The aim was to find the pressure at which TlCu2Te2 (I4/mmm) has a volume per atom of 24.84 Å³, to within 0.10 Å³, using MACE-MPA-0 calculations in MACE. The available runs are restricted to 0, 1, 2 and 3 GPa, and intermediate settings were not computed.

A first calculation at 0 GPa yields 25.63 Å³. So far the result is too high. Because pressure lowers the volume per atom, the search continued with 1 GPa and obtained 24.77 Å³. That is close enough to the target, 24.84 Å³, and the search stops here after two runs.